The question is at which isotropic strain the shortest interatomic distance of HfSi (Pnma) reaches 2.478 Å, within 0.002 Å. I answer it with PBE calculations in the unnamed plane-wave code. I can run the calculations at -2.7, -0.83, 0 and +0.2 % and at no other settings.

At −2.7 %, the first run comes out at 2.401 Å. The value so far is too low. Since stretching the lattice lengthens the bonds, I move to 0 %, which gives 2.474 Å. A straight line through the last two runs reaches the target at about +0.15 %. The nearest setting available is +0.2 %, and it gives 2.479 Å. This meets the target 2.478 Å within the tolerance, so no further runs are needed.

You can find every run from above in this table, kept in the order in which I made them.

```
strain (%)	shortest distance (Å)
-2.7	2.401
0	2.474
0.2	2.479
```